# HfO2 (P4_2/nmc): solving for the biaxial strain in the (001) plane that yields a given minimum optical phonon frequency

We want to find the biaxial strain in the (001) plane at which HfO2 (P4_2/nmc) has a minimum optical phonon frequency of 109.26 cm⁻¹, give or take 1.00 cm⁻¹. The runs use PBEsol in VASP. The set of settings that can be run is fixed to -3, -2, -1 and 0 %.

To begin, we calculate at 0 %. The result is 93.94 cm⁻¹.
With the first run at the end of the range already too low, every remaining candidate lies on one side. The workflow picks -1 % and obtains 109.17 cm⁻¹.
This is within the tolerance of the target, so the search stops here.